Finding the pressure at which the density of In2CuAg (Pmm2) is 10.319 g/cm³, within 0.070 g/cm³, took several PBEsol calculations in VASP, which I describe below. I should add that I can only run the calculations at 0, 4, 8 and 16 GPa and at nothing in between.

To begin with I tried 0 GPa, which gave 8.933 g/cm³. The value so far was too low, and since pressure raises the density, the next setting had to lie on the side that corrects this. I chose 4 GPa, which gave 9.354 g/cm³.

Drawing a straight line through the last two results puts the target at roughly 13.2 GPa. The closest setting I could use was 16 GPa, and there the result was 10.284 g/cm³. Since this lies within the tolerance, the search was complete after three runs.